To find the pressure at which the lattice parameter a of CoNi3Si3Ge (Pm) comes to 5.208 Å within 0.002 Å, we ran MACE-MPA-0 calculations in MACE. The possible settings were 0, 1.5, 3 and 6 GPa, and runs were restricted to these.

The first run, at 0 GPa, gave 5.238 Å. Because pressure usually shortens the lattice parameters and the last result was too high, the next setting followed directly: 1.5 GPa. Its run gave 5.230 Å.

A straight line through the last two runs reached the target at about 5.6 GPa. The nearest available setting was 6 GPa, which gave 5.207 Å. This was close enough to 5.208 Å, which ended the search after three runs.